In this exercise we ask at which pressure the minimum optical phonon frequency of Si5Ge3 (Cmm2) reaches 58 cm⁻¹, within 1 cm⁻¹. We answer the question with CHGNet 0.3.0 calculations in the chgnet package. You are limited to the settings 0, 2, 4 and 6 GPa, and no runs can be made at values in between.

A first run at 4 GPa gives a value of 66 cm⁻¹.

That is above the target, but one point is not enough to know in which direction to move. A second run at 2 GPa gives 74 cm⁻¹.

Fitting a straight line through the last two runs, we expect the target at about 6.0 GPa, so the next run is at 6 GPa, the nearest possible setting. It gives 58 cm⁻¹.

This result is within the tolerance, which completes the search.